The target is a volume per atom of 9.89 Å³ for AlGaO3 (Cm), with a tolerance of 0.01 Å³. The strain along [001] under uniaxial stress is varied, and each setting is calculated with PET-MAD-S 1.6 in UPET 0.3.1. Only the values -2, -1, 0, +1 and +2 % can be sampled in the calculations.

We start at 0 %. The result is 9.94 Å³. The value so far is too high. We know that stretching a crystal usually gives it more volume. The next run therefore used -2 %. It gave 9.85 Å³.

A straight line through the last two runs reaches the target at about -1.1 %. The nearest available setting is -1 %, which gives 9.89 Å³. This result lies close enough to the target of 9.89 Å³. The search stops after three runs.